The task was to find a crystal with a minimum direct gap of 1.793 eV, within 0.070 eV, among 13 crystals of space group Pm. Calculations used PBEsol in VASP, one crystal after another. The table shows the mean nearest-neighbour distance of the candidates, as found in earlier calculations.

```
candidate    mean nearest-neighbour distance (Å)
ScAl3B4N8                                  1.645
Zn3HgTe2Se2                                2.522
MgZn2GaInO6                                1.966
HfTi2SiO8                                  1.889
La3LuO6                                    2.302
K2S2ClO4F                                  1.895
Al2InBN4                                   1.754
AlIn3O6                                    2.022
Si5Ge                                      2.359
SiGe4SnN8                                  1.820
AlGa2As2P                                  2.400
Si7PbC8                                    1.898
Al4PN3                                     1.948
```

Earlier results for crystals of space group Pm showed a pattern. Those with a larger mean nearest-neighbour distance mostly had a smaller minimum direct gap. This guided the choice.

A first calculation on Si5Ge gave a minimum direct gap of 0.533 eV. The value fell short, so we moved to a smaller mean nearest-neighbour distance. AlIn3O6, at 2.022 Å, gave 0.763 eV. Too low. The next candidate needed a smaller mean nearest-neighbour distance. Al2InBN4 had 1.754 Å and gave 2.240 eV. From the last two results, a straight line pointed to a mean nearest-neighbour distance near 1.835 Å. We took SiGe4SnN8, whose mean nearest-neighbour distance was 1.820 Å. It gave 1.897 eV. We drew a straight line through the last two results. It reached the target at a mean nearest-neighbour distance of about 1.840 Å. The closest remaining candidate was HfTi2SiO8 (1.889 Å). It gave 1.734 eV. That result lay within the tolerance. This was the crystal looked for, found after five runs.